For AlCuAg (P3m1), the pressure that gives a lattice parameter a of 2.759 Å, within 0.003 Å, is sought with LDA calculations in GPAW. The search is limited to runs at 0, 3, 6 and 9 GPa.

Starting at 0 GPa gives 2.781 Å. So far the result is too high, and pressure usually shortens the lattice parameters. The search therefore moves to 3 GPa: 2.760 Å. The result lies within tolerance, and the search is complete after two runs.